**Picking from crystals that contain cobalt by transverse speed of sound**

The aim is a crystal with a transverse speed of sound of 1.5 km/s, within 0.1 km/s, chosen from 9 crystals that contain cobalt. Candidates are calculated one by one with PET-OMat-S in UPET 0.3.1.

For every candidate the mean atomic mass is known in advance, as the following table shows.

```
candidate    structure  mean atomic mass (u)
HfCo3             R-3m                    89
MnFe3Co2Ni6         Pm                    58
Mn3Co2Ni7         Pmmm                    58
Mg2Co3Ni3C2       P4mm                    43
Co2Ni3Cu3        P-4m2                    61
CoAgSn2          P-3m1                   101
LuInCo2           Pmma                   102
In4CoPd         P4/mmm                   104
Ta3Co3SiGe2        P-6                    99
```

Among crystals that contain cobalt, a higher mean atomic mass has mostly gone with a lower transverse speed of sound in earlier results, so I let that steer the search.

The first candidate is Mg2Co3Ni3C2. It gives 3.6 km/s.

That is too high, so I turn to a crystal with a higher mean atomic mass: In4CoPd, at 104 u. It gives 1.5 km/s.

That is within the tolerance, so this is the crystal I was looking for.